## Searching crystals that contain potassium for a target band gap

Among 15 crystals that contain potassium, one with a band gap of 2.816 eV, within 0.100 eV, is sought. Each candidate gets a separate WC calculation in Quantum ESPRESSO. The crystal structures were relaxed beforehand with PBEsol.

For guidance, the mean atomic mass of each candidate is given here.

```json
[
  {"candidate": "KIO3", "structure": "P2_1/m", "mean atomic mass (u)": 43},
  {"candidate": "K2CdHgCl6", "structure": "P4/mmm", "mean atomic mass (u)": 60},
  {"candidate": "KAgO2", "structure": "P2_1/c", "mean atomic mass (u)": 45},
  {"candidate": "K4HgAsP", "structure": "R3m", "mean atomic mass (u)": 66},
  {"candidate": "K8TiPbO8", "structure": "P1", "mean atomic mass (u)": 39},
  {"candidate": "KCdSb", "structure": "P6_3mc", "mean atomic mass (u)": 91},
  {"candidate": "Rb2K2ZnP2", "structure": "R3m", "mean atomic mass (u)": 54},
  {"candidate": "KTaO3", "structure": "Cmmm", "mean atomic mass (u)": 54},
  {"candidate": "KMgSb", "structure": "P6_3mc", "mean atomic mass (u)": 62},
  {"candidate": "KLaTi2O6", "structure": "Pmm2", "mean atomic mass (u)": 37},
  {"candidate": "K4HgP2", "structure": "R-3m", "mean atomic mass (u)": 60},
  {"candidate": "KGaSnO4", "structure": "P6_3", "mean atomic mass (u)": 42},
  {"candidate": "K4TiO4", "structure": "P-1", "mean atomic mass (u)": 30},
  {"candidate": "K2SiO3", "structure": "Cmcm", "mean atomic mass (u)": 26},
  {"candidate": "K4PbO4", "structure": "P-1", "mean atomic mass (u)": 48}
]
```

For crystals that contain potassium, earlier results show mean atomic mass and band gap mostly moving in opposite directions. A higher mean atomic mass therefore points to a smaller band gap.

First calculated is KLaTi2O6: 1.853 eV. The value falls short of the target, which points to a lower mean atomic mass. K2SiO3, with 26 u, gives 4.279 eV. The last two results, joined by a straight line, place the target at a mean atomic mass of about 33 u. K4TiO4, at 30 u, is nearest and gives 3.363 eV. The search closes here. From the results and the rule used to pick candidates, the wanted mean atomic mass lies between 30 u and 37 u, and none of the untried crystals has a value in that range. Closest so far: K4TiO4, with 3.363 eV.